### Biaxial strain in its plane required for a target electron affinity in Sb2Te3 (single layer)

The question here is at which biaxial strain in its plane the electron affinity of Sb2Te3 (single layer) reaches 4.907 eV, within 0.050 eV. Calculations with HSEsol in VASP are used to answer it. The structures used here come from an earlier relaxation with PBE. The available settings are limited to -3, -1.5, 0, +1.5 and +3 %, and no runs are possible between or beyond them.

Starting at 0 %, the calculation gives 4.412 eV. The result is too low. To see which way to move, a second run is made at +1.5 %, giving 4.656 eV. The straight line through the last two points crosses the target at about +3.0 %. Running at +3 %, the closest available setting, gives 4.885 eV. That result is close enough to 4.907 eV, and the search stops.